**Which pressure brings GeBiSbTe4 (I-4m2) to the desired lattice parameter a**

The question was at which pressure the lattice parameter a of GeBiSbTe4 (I-4m2) comes to 6.071 Å, within 0.004 Å. I answered it by calculations with r2SCAN in the unnamed plane-wave code. Only the settings 0, 0.5, 1 and 2 GPa can be run, and no values in between.

The first run, at 0.5 GPa, gave 6.126 Å. It is known that pressure usually shortens the lattice parameters. As the value was too high, the next run used 1 GPa, and the result was 6.106 Å.

On a straight line through the two latest runs, the target falls at about 1.87 GPa. The run at 2 GPa, the closest available, gave 6.070 Å. As this is within the tolerance, no further runs were needed. The search took three runs in total.